This search runs through 12 crystals that contain phosphorus one by one. It stops at a minimum direct gap of 1.182 eV, within 0.050 eV. All calculations use r2SCAN+rVV10 in VASP 6.6.1. The geometries are r2SCAN-relaxed.

Each candidate's mean atomic mass is listed below. No calculation is needed for it.

| candidate | structure | mean atomic mass (u) |
|---|---|---|
| Zn3P2 | Ia-3 | 51.6 |
| Zr2As3PS12 | Pm | 45.7 |
| Ga4SbAs2P | P-42m | 72.7 |
| BP | R-3m | 20.9 |
| Ga5As4P | Imm2 | 67.9 |
| Ga2In4As3P3 | P3m1 | 76.4 |
| Mg3Zn3P4 | P-43m | 39.3 |
| In7As6P | R3m | 91.7 |
| In5As3P2 | Imm2 | 86.1 |
| Sr3P4 | Fdd2 | 55.3 |
| Al2Ga2SbP3 | Amm2 | 51.0 |
| AlGa4P4N | R3m | 44.4 |

The choice is guided by earlier results for crystals that contain phosphorus. There, a higher mean atomic mass usually means a smaller minimum direct gap. Candidate one is BP. Result: 2.752 eV. That is too high. The next candidate has a higher mean atomic mass: Ga5As4P, at 67.9 u. It gives 1.163 eV. This is the crystal that was looked for. The search took two runs.